This search looks for the pressure at which WS2 (R3m) has a lattice parameter a of 3.132 Å, within 0.001 Å. Each run uses MACE-MPA-0+D3(BJ) in MACE. Runs are available only at 0, 1.5, 3 and 4.5 GPa.

The first run, at 0 GPa, gives 3.151 Å. So far the result is too high. Because pressure usually shortens the lattice parameters, the search moved to 3 GPa. That run gave 3.131 Å. No further runs are needed. The tolerance is met. Interpolation between the runs puts an exact 3.132 Å at about 2.85 GPa.